The target is a mean nearest-neighbour distance of 2.8805 Å ± 0.0100 Å for ScTe (P6_3/mmc). The share of Te replaced by Se is varied, and each setting is evaluated with PBEsol in VASP. Of all conceivable settings, runs are possible only at 0, 25, 62.5, 87.5 and 100 %.

The search was started at 62.5 %, where a value of 2.7144 Å was obtained.

As the result lies below the target and the trend is not yet known, a second point was calculated at 25 %, with the result 2.7933 Å.

Since the target was approached but not reached, the setting was taken further to 0 %, where 2.8766 Å was obtained.

This lies within the tolerance, and the search was completed.